## Finding the biaxial strain in the (10-10) plane that gives GaIn2Sb3 (P3m1) a chosen density

For GaIn2Sb3 (P3m1), we search for the biaxial strain in the (10-10) plane that brings the density to 5.25 g/cm³, allowing a deviation of 0.01 g/cm³. All runs use SevenNet-l3i5 in SevenNet. Only the following settings are available for runs: 0, +1.5, +3 and +4.5 %.

The run at 0 % comes first and gives 5.34 g/cm³. Our current result is too high. We know that stretching a crystal usually lowers its density, and this tells us to move to +1.5 %. There the value is 5.25 g/cm³. This result is close enough to the target of 5.25 g/cm³, and we stop here after two runs.